**Matching a wanted Young's modulus within a set of crystals that contain silver**

Which of 9 crystals that contain silver has a Young's modulus of 24.1 GPa, within 5.0 GPa? The Young's modulus is calculated for one candidate at a time, with PET-OMat-S in UPET. Earlier calculations report the formation energy for all candidates. The values are collected in the following table.

| candidate | formation energy (eV/atom) |
|---|---|
| Ni3Ag3Mo2 (Pm) | 0.3962 |
| AgW3 (P2/m) | 0.4681 |
| Al2NiAgSn2 (P-6m2) | 0.0787 |
| Sc2Nb2AgAu (P-1) | -0.1344 |
| Co3Ag (Pmmn) | 0.3100 |
| Ni3Ag2P (R-3m) | -0.1119 |
| ScAgSeS (Cc) | -1.0551 |
| CoCu2Ag3 (P4mm) | 0.1591 |
| Cu3Ag (Cu3Au type) | 0.0819 |

Among crystals that contain silver, a higher formation energy mostly goes with a higher Young's modulus. This follows from earlier results and guides the search.

Ni3Ag3Mo2 is the first candidate. It gives 93.2 GPa.

The value exceeds the target. Ni3Ag2P, whose formation energy is lower at -0.1119 eV/atom, is calculated next. It gives 146.3 GPa.

Against the rule of thumb, Ni3Ag2P gives a value further from the target. The formation energy does not tell the whole story. We continue. Since the value is too high, we move to a lower formation energy. The candidate is ScAgSeS (-1.0551 eV/atom), which gives 24.2 GPa.

The result is close enough to the target of 24.1 GPa. This crystal is the answer, found after three runs.